**Choosing the biaxial strain in the (001) plane that gives AlInAs2 (P-4m2) a wanted volume per atom**

This search concerns AlInAs2 (P-4m2) and its volume per atom. The target is 25.2 Å³, with a tolerance of 0.1 Å³. The setting to vary is the biaxial strain in the (001) plane, and the runs use PET-OMat-S+D3(BJ) in UPET. The only settings that can be computed are -3.6, -2.4, -1.2 and 0 %.

We begin with a run at 0 %. This gives 25.5 Å³. At this point the value is too high. The relevant fact is that stretching a crystal usually gives it more volume. This points to -1.2 % as the next setting. The run gives 25.2 Å³. That meets the target of 25.2 Å³. No further runs are needed.